### Target lattice parameter a of Sb2Te3 (R-3m) via control of pressure

The question is at which pressure the lattice parameter a of Sb2Te3 (R-3m) equals 4.1943 Å, to within 0.0080 Å. It is answered by PBE+D3 calculations carried out in CP2K. Runs are available only at the following settings: 0, 2, 4 and 8 GPa.

The initial calculation at 4 GPa yields 4.2720 Å.
The current result is too high. It is known that pressure usually shortens the lattice parameters. Accordingly, 8 GPa is chosen next. Result: 4.1889 Å.
The search is terminated: the tolerance is satisfied after two runs.
Interpolation between the runs gives exactly 4.1943 Å at about 7.74 GPa.